Among 17 films with (110) faces, a crystal is sought whose ionisation energy is 9.400 eV, within 0.200 eV. Each candidate is calculated in turn with PBE0@PBE, using GPAW. Before these calculations, the structures were relaxed with PBEsol, which is not the method used here. For each candidate, previous calculations provide the band gap, as shown below.

```
candidate,crystal structure,film,band gap (eV)
CdF2(110),fluorite,21.0 Å,5.760
In2SbAs(110),–,"9 Å, Sb at the surface",1.861
SiCO4(110),C222_1,13.3 Å,5.953
AlN(110),rock salt,5.7 Å,2.751
BaZnF4(110),Cmc2_1,8.0 Å,7.738
Zn2TeSe(110),–,"8 Å, Te at the surface",3.275
SiTe2(110),I-42d,6.7 Å,2.262
MgCdSe2(110),I-42d,17.0 Å,3.391
Na2BrCl(110),P4/mmm,5.8 Å,6.680
Al7Sb2As5(110),–,"14 Å, Sb at the surface",1.491
SiGeO4(110),C222_1,10.0 Å,6.466
RbBr(110),CsCl type,8.6 Å,5.505
Pb3Te2Se(110),I4/mmm,9.5 Å,1.718
Pb3TeSe2(110),I4/mmm,12.5 Å,1.785
In5Sb2As3(110),–,"11 Å, Sb at the surface",1.552
MgSiN2(110),I-42d,9.8 Å,4.671
Pb3SeS2(110),I4/mmm,6.0 Å,2.626
```

Within films with (110) faces, earlier data show that crystals with a larger band gap mostly also have a higher ionisation energy. This is used to direct the search.

1. First, MgCdSe2(110) is calculated, giving 7.014 eV.
2. The value lies below the target. The next candidate has a larger band gap: SiCO4(110), at 5.953 eV, which gives 10.437 eV.
3. Drawing a straight line through the two latest results gives a band gap of about 5.177 eV. RbBr(110), with 5.505 eV, is closest among those left and yields 6.469 eV.
4. A linear estimate places the target at a band gap of about 5.836 eV. Among the remaining candidates, CdF2(110) is nearest with 5.760 eV, and its result is 9.442 eV.

This crystal is the one sought, and the search ends here.